Sought here is a crystal among 12 crystals of space group I4_1/a with a Debye temperature of 164.9 K, within 20.0 K. Values come from PBEsol in VASP, one candidate at a time. From earlier calculations, each candidate has a known mean nearest-neighbour distance:

\begin{tabular}{lr}
\hline
candidate & mean nearest-neighbour distance (Å) \\
\hline
CaMoS4 & 2.31 \\
Li4PH & 1.97 \\
InAsO4 & 1.81 \\
BiVO4 & 1.84 \\
HfSiO4 & 1.74 \\
AgTcO4 & 1.84 \\
MoPbO4 & 1.92 \\
SrMoO4 & 1.91 \\
CaMoSe4 & 2.44 \\
AgReO4 & 1.87 \\
CaMoO4 & 1.89 \\
ZrGeO4 & 1.84 \\
\hline
\end{tabular}

For crystals of space group I4_1/a, a larger mean nearest-neighbour distance has mostly gone with a lower Debye temperature in earlier results. The choice is guided by that.

The first candidate is InAsO4, and its Debye temperature comes out as 426.1 K.

With the value too high, CaMoS4 is tried next for its larger mean nearest-neighbour distance of 2.31 Å. Result: 234.3 K.

Above target, so the search moves to a larger mean nearest-neighbour distance: CaMoSe4 at 2.44 Å gives 146.3 K.

The search ends here, after three runs: this crystal meets the target, 164.9 K.